**Which of the crystals that contain magnesium meets a target longitudinal speed of sound**

We look for the crystal among 9 crystals that contain magnesium whose longitudinal speed of sound is 7.3 km/s, within 0.2 km/s, and calculate the longitudinal speed of sound of one candidate at a time with PW91 in SIESTA 5.4.2. We already know the mean atomic mass of every candidate and list it below.

| candidate | structure | mean atomic mass (u) |
|---|---|---|
| MgSiP2 | I-42d | 29 |
| MgSiAs2 | I-42d | 51 |
| Mg3TeSeS | P3m1 | 52 |
| MgZnIn4O8 | F-43m | 48 |
| MgSe | rock salt | 52 |
| MgTe | zinc blende | 76 |
| MgCdAsCl | P-6m2 | 62 |
| MgSiN2 | I-42d | 20 |
| MgO | rock salt | 20 |

For crystals that contain magnesium, earlier results link a higher mean atomic mass to a lower longitudinal speed of sound in most cases, and the search relies on this link.

1. First in line is MgSe, with a calculated longitudinal speed of sound of 5.4 km/s.
2. Too low, so we pick a crystal with a lower mean atomic mass. The choice is MgSiP2, at 29 u, which gives 7.2 km/s.

With this result, the search has found the crystal it looks for.